## How the biaxial strain in the (001) plane sets the density of AlIn4As4P (Cm)

At what biaxial strain in the (001) plane does the density of AlIn4As4P (Cm) reach 5.19 g/cm³, to within 0.01 g/cm³? Calculations with PBEsol in VASP 6.6.1 answer the question. Any answer has to come from a short list, since runs are available at -1, 0, +1 and +2 % and nowhere in between.

The first run, at +2 %, gives 5.03 g/cm³. Because stretching a crystal usually lowers its density, a value that is too low points towards +1 %. Running that setting yields 5.08 g/cm³. The linear estimate from the two latest runs is about -1.2 %. Running at -1 %, the nearest possible setting, gives 5.19 g/cm³. Close enough to the target of 5.19 g/cm³, that result ends the search.

For reference, all the runs are gathered in the table that follows, in the order they were made.

```
strain (%)  density (g/cm³)
2                      5.03
1                      5.08
-1                     5.19
```